A wanted minimum direct gap among crystals of two elements: work so far

The task is to find, among 8 crystals of two elements, a crystal whose minimum direct gap is 5.00 eV to within 0.10 eV. Each candidate is calculated separately using Quantum ESPRESSO with revPBE+D3(BJ).

Here is the mean atomic mass of every candidate, known in advance.

| candidate | mean atomic mass (u) |
|---|---|
| ZnTe (zinc blende) | 96.49 |
| BaO (rock salt) | 76.66 |
| SrO (rock salt) | 51.81 |
| CuBr (rock salt) | 71.72 |
| MgO (rock salt) | 20.15 |
| SiO2 (P3_121) | 20.03 |
| CaO (rock salt) | 28.04 |
| CdSe (zinc blende) | 95.69 |

Earlier results for crystals of two elements indicate that the minimum direct gap tends to be smaller when the mean atomic mass is higher, so I chose candidates with this in mind. The first candidate is ZnTe, with a minimum direct gap of 1.48 eV. The value is too low. So the next pick is CaO, whose mean atomic mass is lower, at 28.04 u. It gives 4.11 eV. Since the result is too low, I moved to SiO2, whose mean atomic mass is lower at 20.03 u. The result is 6.41 eV. Drawing a straight line through the two latest results suggests a mean atomic mass of roughly 24.94 u. The closest remaining crystal is MgO, at 20.15 u, which yields 5.01 eV. This crystal is the one that matches the target of 5.00 eV, so the search is complete.